We search among 11 crystals of space group Pm for one with a minimum direct gap of 2.0 eV within 0.1 eV, computing one candidate at a time with revTPSS in VASP. A relaxation with PBE precedes these calculations and fixes the structures. The following table gives the known mean atomic mass of each candidate:

\begin{tabular}{lr}
\hline
candidate & mean atomic mass (u) \\
\hline
ScIn2BN4 & 42.7 \\
ScAlGa2N4 & 33.4 \\
SiGe2Sn3N8 & 45.8 \\
YAlGa2N4 & 38.9 \\
Si5GeN8 & 23.2 \\
Si3Ge3N8 & 29.6 \\
BaSrTi2O6 & 41.7 \\
Ga3AlN4 & 36.5 \\
ScGa2BN4 & 31.4 \\
AlGaSbAs & 73.3 \\
AlGaSbP & 62.4 \\
\hline
\end{tabular}

Among crystals of space group Pm, a higher mean atomic mass has mostly gone together with a smaller minimum direct gap in earlier results, and the search makes use of this.

For ScIn2BN4, the first candidate, we obtain a minimum direct gap of 0.8 eV. Since the result is too low, we go to a lower mean atomic mass: ScGa2BN4, at 31.4 u, gives 2.4 eV. Drawing a straight line through the last two results, we expect the target at a mean atomic mass of about 34.2 u. The nearest candidate left is ScAlGa2N4 (33.4 u), which yields 2.5 eV. With ScAlGa2N4 we move away from the target despite its mean atomic mass. We keep searching. Since the result is too high, we go to a higher mean atomic mass: YAlGa2N4, at 38.9 u, gives 2.0 eV. With 2.0 eV, YAlGa2N4 reaches the target of 2.0 eV. We stop after four runs.